Which biaxial strain in the (0001) plane gives LuAl2BiO6 (R3) a minimum direct gap of 2.96 eV? The tolerance is 0.02 eV. Runs with PBEsol in CP2K settle this. These calculations start from structures relaxed with PBE. Only the settings -2.4, -1.2, 0, +1.2 and +2.4 % are available for runs.

Starting at +2.4 % gives a value of 2.62 eV. The first setting tried was the outermost one available. The value it produced was too low. Only one direction is left open. The next run uses 0 % and returns 2.80 eV. A straight line through the last two runs reaches the target at about -2.1 %. The nearest available setting is -2.4 %. It gives 2.97 eV. This value counts as a match for the target of 2.96 eV. The search ends here.